# Search over strain along [11-20] under uniaxial stress for a target uniaxial stress in TaSi3C4 (P3m1)

The target is a uniaxial stress of −10.301 GPa for TaSi3C4 (P3m1), within 1.000 GPa. To find the strain along [11-20] under uniaxial stress that gives it, runs with r2SCAN in VASP 6.6.1 were made. Only the following settings are available for the runs: -3, -1.5, +1.5 and +3 %.

A first run at +3 % results in 11.368 GPa. It is known that more stretching needs more tensile stress. As the current value is too high, the next setting is −1.5 %, and it gives −6.334 GPa.

A straight line through the last two runs reaches the target at about −2.5 %. The nearest available setting is −3 %, which gives −13.237 GPa. Neither −3 % nor −1.5 % comes within the tolerance, although their results enclose −10.301 GPa and no setting lies between them. Of the two, −3 % is closer, with −13.237 GPa. Interpolating linearly gives about −2.4 % as the point where −10.301 GPa would be reached.

The table below gives every run in the order of execution.

| strain (%) | uniaxial stress (GPa) |
|---|---|
| 3 | 11.368 |
| −1.5 | −6.334 |
| −3 | −13.237 |